We look for a crystal among 12 crystals of space group R-3m whose minimum direct gap is 3.32 eV, to within 0.10 eV. Each candidate is calculated in turn, using PBE in GPAW.

Earlier calculations provide one formation energy per candidate. The table lists these values.

```
candidate	formation energy (eV/atom)
LaAuO2	-2.166
TiSiO4	-2.782
ScCuF4	-2.769
HfSn3S8	-0.640
ZrSn3S8	-0.632
Ca2AsF	-1.955
TiSn3S8	-0.566
LaAgO2	-2.194
K2Al2SO3	-2.145
SrMgCl4	-2.043
AgSbF4	-1.785
SrCaO2	-2.789
```

For crystals of space group R-3m, earlier results link the formation energy and the minimum direct gap. Where the formation energy is higher, the minimum direct gap is mostly smaller. This guides the selection.

We start with K2Al2SO3. The calculation gives 2.88 eV.

Too low, so we move to a lower formation energy. The candidate is LaAgO2, at −2.194 eV/atom. The calculation yields 3.14 eV.

The result falls short of the target. So we choose TiSiO4, whose formation energy is lower at −2.782 eV/atom. Its result is 3.27 eV.

The tolerance is met by this crystal. The search took three runs in total.